### Density of BeSO4 (I-4) as a function of pressure

This record follows a search for the pressure that brings the density of BeSO4 (I-4) to 2.518 g/cm³, within 0.020 g/cm³. All runs used PBE in VASP. Keep in mind that runs exist for 0, 2, 4, 6 and 8 GPa only.

The first run, at 0 GPa, gives 2.362 g/cm³. We know that pressure raises the density. With the value too low, the next run uses 4 GPa and gives 2.634 g/cm³. A straight line through the last two runs reaches the target at about 2.3 GPa. The nearest setting available is 2 GPa, which gives 2.507 g/cm³. With this result the target of 2.518 g/cm³ is met, and the search ends.